This page follows a search among 10 crystals that contain vanadium for a formation energy of 0.4536 eV/atom, within 0.0200 eV/atom. Each candidate gets its own revPBE calculation in GPAW 26.7.0. The following table gives the mean atomic mass, known in advance, for each candidate.

```
candidate   structure  mean atomic mass (u)
VPt3       Cu3Au type                159.05
VGaC2            P3m1                 36.17
Ta2VWC2          P3m1                103.45
NbVC2           P-6m2                 41.97
VIr3       Cu3Au type                156.90
VFe         CsCl type                 53.39
Ta2VMoC2         P3m1                 88.80
TiTa2VC2         P3m1                 80.79
VWC2             Pmm2                 64.70
Ta2NbVC2         P3m1                 88.30
```

For crystals that contain vanadium, earlier results link a higher mean atomic mass to a lower formation energy in most cases, and we pick candidates accordingly.

1. We start with TiTa2VC2, which gives -0.5631 eV/atom.
2. This is too low, so we move to a crystal with a lower mean atomic mass: VGaC2, with 36.17 u. It gives 0.4560 eV/atom.

This crystal meets the target of 0.4536 eV/atom, so the search ends after two runs.